We want to know at which biaxial strain in the (0001) plane the volume per atom of BiFeO3 (R3c) comes to 12.657 Å³, give or take 0.030 Å³. The calculations were done with PBEsol in VASP 6.6.1. Keep in mind that we can run it at 0, +1.2, +2.4 and +3.6 %, and at no other setting.

The first setting tried was 0 %, and it gave 12.101 Å³. Up to now the value is too low. It is known that stretching a crystal usually gives it more volume. Following that, the search moves on to +2.4 %, where the result is 12.449 Å³. A straight line through the last two runs reaches the target at about +3.8 %. The nearest setting available is +3.6 %, which gave 12.641 Å³. That meets the target within the tolerance, so there was no need to go further. In all, the search used three runs.